The question addressed is which strain along [001] under uniaxial stress gives Al2Ga2AsN3 (Cm) a transverse strain of 0.33 % to within 0.05 %. The answer comes from a series of PET-OMAD-S calculations in UPET. Calculations are limited to a fixed set of settings, namely -1.5, -0.75, +0.75 and +1.5 %.

The first run, at −0.75 %, gives 0.21 %. The value obtained so far is too low. Because a crystal that is stretched in one direction usually shrinks across it, the search moves to −1.5 %, which gives 0.44 %. The search ends without a setting that satisfies the tolerance. Its best result comes from −1.5 %, at 0.44 %. Since the target of 0.33 % falls between the values for the adjacent settings −1.5 % and −0.75 %, a linear estimate between them puts the matching setting near −1.14 %.